SiC (P3m1) and the biaxial strain in the (0001) plane needed for a target volume per atom

At which biaxial strain in the (0001) plane does the volume per atom of SiC (P3m1) reach 10.265 Å³, within 0.030 Å³? Calculations with MACE-MPA-0 in MACE answer this. Only the settings -1.6, -0.8, 0, +0.8 and +1.6 % are available for calculation.

The first run, at 0 %, gives 10.563 Å³. The value so far is too high. Since stretching a crystal usually gives it more volume, the next run moves to -0.8 %, which gives 10.414 Å³. Drawing a straight line through the two latest points puts the target near -1.60 %. At -1.6 %, the nearest setting we can use, the value is 10.267 Å³. That meets the target of 10.265 Å³ within the tolerance, so no further runs are needed.